**Search for the share of Ga replaced by Al at which Ga8As7P (Cm) reaches a target volume per atom**

For Ga8As7P (Cm), the share of Ga replaced by Al is varied until the volume per atom comes within 0.010 Å³ of 23.019 Å³, with each setting calculated in MACE at the MACE-MPA-0 level. Only the settings 0, 25, 62.5, 75 and 100 % are available for runs.

The initial setting is 25 %, for which the calculation gives 23.222 Å³. Because a single run gives no indication of how the setting should be changed to lower the value, a second run is performed at 0 %. The result is 23.262 Å³. The last step went in the wrong direction, so the next run is made on the other side, at 62.5 %. It gives 23.131 Å³. The value moved toward the target without reaching it. The setting is therefore advanced further, to 75 %, where 23.109 Å³ is obtained. The direction of the last step was correct, but its size was too small. A further step to 100 % gives 23.023 Å³. This result is accepted as within the tolerance, and the search is concluded.